Calculations with PBEsol in VASP 6.6.1 are used to find the biaxial strain in the (11-20) plane at which the maximum zone-centre phonon frequency without LO shift of TiSiC2 (P3m1) equals 725.85 cm⁻¹ within 1.00 cm⁻¹. The available settings are -0.8, 0, +0.8 and +1.6 %. No other setting can be run.

The first run, at 0 %, gives 720.50 cm⁻¹.

The value is too low. One run gives no direction, so the next run is at +1.6 %, giving 706.96 cm⁻¹.

A linear estimate puts the target at roughly −0.63 %, so the next run is at −0.8 %, the closest setting. It gives 726.13 cm⁻¹.

This meets the target. The answer is −0.8 %, with 726.13 cm⁻¹, found in three runs.